Search over the strain along [100] under uniaxial stress for Al2GaN3 (Immm), target density 5.44 g/cm³, tolerance 0.01 g/cm³. Method LDA, program CP2K. Settings that can be run are limited to -0.8, 0, +0.8 and +1.6 %.

First run at 0 %: 5.41 g/cm³.

So far the value is too low. The next run uses −0.8 %, chosen because stretching a crystal usually lowers its density. It gives 5.44 g/cm³. The target was 5.44 g/cm³, and this result is within tolerance. Done.